This entry tracks the search for the pressure that brings the lattice parameter a of Li3Ag2F5 (I4/mmm) to 2.941 Å, within 0.004 Å, using PBEsol calculations in VASP. Keep in mind that results exist only at 0, 1.5, 3, 4.5 and 6 GPa.

A first calculation at 6 GPa comes out at 2.861 Å. The value so far is too low. Since pressure usually shortens the lattice parameters, the next setting to try is 3 GPa, which gives 2.895 Å. From the last two runs, a linear estimate gives roughly −1.1 GPa. The next run is at 0 GPa, the nearest available, and gives 2.938 Å. This lands within the tolerance around the target of 2.941 Å, so no further runs are needed.